At which biaxial strain in the (0001) plane does the mean nearest-neighbour distance of MgZnSeS (P3m1) reach 2.4058 Å, within 0.0020 Å? PET-OMAD-S calculations in UPET 0.3.1 are used to find out. Runs are available only at -1.5, 0, +1.5 and +3 %.

We begin at 0 % and obtain 2.4184 Å.

The current value is too high, and stretching a crystal usually moves its atoms apart. This points to -1.5 % as the next setting. It gives 2.4046 Å.

This is within the tolerance, and the search ends.

By interpolation between runs, a value of exactly 2.4058 Å corresponds to about -1.37 %.